**Finding the strain along [0001] under uniaxial stress that gives GaBP2 (P3m1) a chosen band gap**

At what strain along [0001] under uniaxial stress does the band gap of GaBP2 (P3m1) come to 0.54 eV, give or take 0.01 eV? This search answers the question with SCAN calculations run in GPAW 26.7.0. Runs are available at -2, -1, 0, +1 and +2 % and at no other settings.

Starting at 0 %, we get a result of 0.60 eV. The result is higher than wanted. Which way to move is not yet known from one run, so the next calculation is at -2 %. It gives 0.69 eV.

Drawing a straight line through the last two points puts the target near +1.3 %. We run the closest available setting, +1 %, and obtain 0.54 eV. With this result inside the tolerance, we stop after three runs.